To find the pressure that gives Mo (bcc) an elastic constant C44 of 103 GPa (within 1 GPa), we ran a series of PBE calculations in VASP. Keep in mind that the calculations are available at 0, 2.5, 5 and 7.5 GPa and at no other settings.

Run 1 is at 5 GPa and yields 106 GPa.

That is too high, and a single run does not tell us which way to move. A second run at 0 GPa gives 100 GPa.

From a linear estimate through the last two points, the target should be reached at roughly 2.5 GPa. Running at the nearest setting, 2.5 GPa, gives 103 GPa.

This is acceptably close to the target of 103 GPa, so the search is complete.